At which share of Sn replaced by Ge does the mean nearest-neighbour distance of MgSn3O4 (Amm2) reach 2.046 Å, within 0.006 Å? Calculations with rVV10 in VASP answer the question. Calculations are available only at 0, 33.3, 66.7 and 100 %.

The search begins at 100 %, which gives 2.012 Å. The search began at the end of the range of settings, where the result came out too low. This leaves settings on one side only. With 66.7 % the calculation gives 2.043 Å. Since the value is now within the tolerance, no further runs are needed. The search took two runs in all.